Setting the pressure to reach a wanted band gap for SiO2 (rutile)

In this exercise we ask at which pressure the band gap of SiO2 (rutile) reaches 8.140 eV, within 0.040 eV. We answer it with G0W0@PBE calculations in VASP 6.6.1. Before these calculations, the crystal structures had been relaxed with PBE. Only the settings 0, 3, 6, 9 and 12 GPa are open to us, so we work with these.

At 3 GPa, the first calculation gives 7.965 eV.

Since the result is too low and one point says nothing about the trend, we also try 9 GPa. This gives 8.335 eV.

The last two runs define a straight line that meets the target at around 5.8 GPa. At 6 GPa, the closest setting, we get 8.152 eV.

This is within the tolerance, so the search ends here.